### Hf3Mo3C2N4 (P3m1): biaxial strain in the (11-20) plane required for a target mean nearest-neighbour distance

The question is at which biaxial strain in the (11-20) plane the mean nearest-neighbour distance of Hf3Mo3C2N4 (P3m1) reaches 2.214 Å, within 0.001 Å. Calculations with PET-MAD-S 1.6 in UPET answer it. Runs could be performed at -0.75, 0, +0.75 and +1.5 % and at no other settings.

The initial run at 0 % yields 2.222 Å. The value so far is too high. Since stretching a crystal usually moves its atoms apart, the next setting is −0.75 %, which gives 2.214 Å. The search thus ends after two runs, the target of 2.214 Å being met within the tolerance.